We have been determining, by calculation with AM05 in VASP, which share of Co replaced by Rh gives Al2CoRu (P4/mmm) a density of states near the Fermi level of 0.45 states/eV per atom to within 0.01 states/eV per atom. The set of settings we were able to run comprises 0, 33.3, 66.7 and 100 % and nothing else.

The search opened with a run at 66.7 %, which gave 0.52 states/eV per atom. The result lay too high. To learn which way to move, we ran a second calculation at 0 %, giving 0.63 states/eV per atom.

Because the last step had led the wrong way, we reversed direction and ran at 100 %, obtaining 0.45 states/eV per atom. Since this is within the tolerance, the search was complete.